Screening crystals that contain oxygen by minimum direct gap

Among 13 crystals that contain oxygen, one with a minimum direct gap of 4.964 eV (tolerance 0.100 eV) is sought. Each candidate is calculated separately, r2SCAN0 in VASP. Before the calculations, each structure was relaxed using LDA. Known mean atomic mass of each candidate:

```
candidate,mean atomic mass (u)
Mg2HfGeO6 (R3),39.6
ZrTiPb2O6 (I4mm),64.9
Ba2ZrTiO6 (Fm-3m),51.0
Ca2LiLaTi4O12 (I4/mmm),30.5
Mg2ZrGeO6 (R3),30.8
TiSnPb2O6 (P4mm),67.7
SiO2 (I-42d),20.0
SrHfO3 (cubic perovskite),62.8
LiLa4AgO8 (Cmmm),57.0
LiLa4AuO8 (Cmmm),63.4
SrZrO3 (cubic perovskite),45.4
LiLaTi4Pb2O12 (I4/mmm),47.2
La2ScAlO6 (P4/mmm),44.6
```

Among crystals that contain oxygen, a higher mean atomic mass has mostly gone with a smaller minimum direct gap in earlier results. The search uses this to pick candidates.

1. Starting with LiLa4AuO8: 3.903 eV.
2. To bring the value up, Ba2ZrTiO6 is chosen for its lower mean atomic mass (51.0 u). Result: 5.064 eV.

This crystal matches the target within the tolerance, which ends the search after two runs.